Which of 11 crystals that contain nickel has an effective hole mass of 3.610 mₑ, within 0.100 mₑ? We calculate the effective hole mass for one candidate at a time with r2SCAN in the unnamed code.

From earlier calculations, the band gap of every candidate is already known:

| candidate | structure | band gap (eV) |
|---|---|---|
| Ti2AlNi2P | R3m | 0.52 |
| Zr4NiPd3Sn4 | P-43m | 0.42 |
| TiNi4SiO8 | F-43m | 2.28 |
| NiF2 | rutile | 3.03 |
| Zr2NiPtGe2 | P-4m2 | 0.59 |
| LuYNi2Sb2 | P-4m2 | 0.34 |
| ThNiSn | half-Heusler | 0.45 |
| SrNiO3 | P6_3/mmc | 1.67 |
| NiMoO4 | Cmcm | 2.14 |
| Hf2NiPtGe2 | P-4m2 | 0.47 |
| HfTiNi2Sn2 | Pmn2_1 | 0.52 |

The search draws on earlier results for crystals that contain nickel, which show that a larger band gap mostly comes with a larger effective hole mass. A calculation on NiF2 opens the search and returns 6.117 mₑ. Too high, so we turn to SrNiO3, whose band gap of 1.67 eV is smaller. It gives 3.632 mₑ. That identifies the crystal in question, which ends the search after two runs.